# Tuning the effective electron mass of ScAgSe2 (P-3m1) by biaxial strain in the (0001) plane

The question is which biaxial strain in the (0001) plane gives ScAgSe2 (P-3m1) an effective electron mass of 0.464 mₑ, within 0.006 mₑ. Runs at several settings with AM05 in ABINIT 10.8.3 answer it. For reference, the available settings are -0.75, 0, +0.75 and +1.5 %, and no others.

Starting at 0 %, the calculation gives 0.421 mₑ. The first value falls short of the target. A second run at −0.75 % shows the direction of change and gives 0.384 mₑ. From the last two runs, a linear estimate gives roughly +0.87 %. The next run is at +0.75 %, the nearest available setting, with a result of 0.463 mₑ. This meets the target: at +0.75 %, the value is 0.463 mₑ, after three runs in all.